**Debye temperature across crystals of space group I4/mmm: search for a target value**

Among 10 crystals of space group I4/mmm, we look for a Debye temperature of 364.55 K, to within 10.00 K, running PBEsol in VASP for one candidate after another.

Earlier calculations give the mean nearest-neighbour distance of each candidate:

```
candidate   mean nearest-neighbour distance (Å)
CuAgSn                                     2.69
PtRhRu2                                    2.67
Ba2ZrO4                                    2.25
HfCo2Si2                                   2.34
Al4Pt                                      2.73
K2Na2Br2O                                  2.49
Au8Pt                                      2.85
TaNb2                                      2.83
K2NiO2                                     2.09
Ba2HfSe2S2                                 2.72
```

Among crystals of space group I4/mmm, earlier results show that a larger mean nearest-neighbour distance mostly goes with a lower Debye temperature, and the choice follows this.

1. Starting with TaNb2 gives 264.32 K.
2. With the value too low, PtRhRu2 is tried next for its smaller mean nearest-neighbour distance of 2.67 Å. Result: 493.41 K.
3. From the last two results, a straight line points to a mean nearest-neighbour distance near 2.76 Å. Running Al4Pt, at 2.73 Å, gives 368.19 K.

With a result matching 364.55 K, this crystal is the one looked for. It took three runs.